A Fermi velocity of 6.9 ×10⁵ m/s, to within 0.2 ×10⁵ m/s, is the aim of a search among 11 crystals of space group P3m1. Candidates are calculated one at a time with PBEsol in FLEUR MaX-R8.1. The geometries were taken from an earlier relaxation with PBE.

For every candidate, the mean atomic mass is already available, as listed below.

\begin{tabular}{lr}
\hline
candidate & mean atomic mass (u) \\
\hline
B2SbN & 39.3 \\
CdPdPtSb & 133.9 \\
NbVC & 52.0 \\
Cu2AsCl & 59.4 \\
WMoN2 & 77.0 \\
TiVC & 36.9 \\
NiIrRu2 & 113.3 \\
TiMoCN & 42.5 \\
Cd2TeO & 92.1 \\
FeCoNi & 57.8 \\
PdPtSbI & 137.5 \\
\hline
\end{tabular}

The choice is guided by earlier results for crystals of space group P3m1, in which those with a higher mean atomic mass mostly have a higher Fermi velocity.

1. For Cd2TeO, taken first, the Fermi velocity is found to be 3.7 ×10⁵ m/s.
2. As the value is too low, CdPdPtSb is calculated next, its mean atomic mass being higher at 133.9 u. The result is 8.0 ×10⁵ m/s.
3. The last two results, joined by a straight line, suggest a mean atomic mass of about 123.2 u. Among those left, NiIrRu2 (113.3 u) is closest, and it gives 3.8 ×10⁵ m/s.

From the results so far and the rule that guided the search, the wanted crystal is expected to have a mean atomic mass between 113.3 u and 133.9 u. No untried candidate falls in this range, so the search is ended here. The closest result was obtained for CdPdPtSb, with 8.0 ×10⁵ m/s.